This search determines the pressure that brings the lattice parameter c of NbIrRu2O8 (Imm2) to 6.0276 Å (tolerance 0.0020 Å). Each run is a PBEsol calculation in the unnamed plane-wave code. Runs are available only at 0, 2.5, 5 and 10 GPa.

Run 1 at 0 GPa: 6.0721 Å. Because pressure usually shortens the lattice parameters, a value that is too high calls for a move toward 2.5 GPa. That run gives 6.0571 Å. From the last two runs, a straight line places the target at roughly 7.4 GPa, so the nearest available setting, 5 GPa, is run next and gives 6.0495 Å. A straight line through the last two runs reaches the target at about 12.2 GPa. The nearest available setting, 10 GPa, gives 6.0263 Å. The result matches the target of 6.0276 Å within the tolerance, so the search stops after four runs.

The table below lists all runs described above in the order in which they were made.

```
pressure (GPa)   c (Å)
0               6.0721
2.5             6.0571
5               6.0495
10              6.0263
```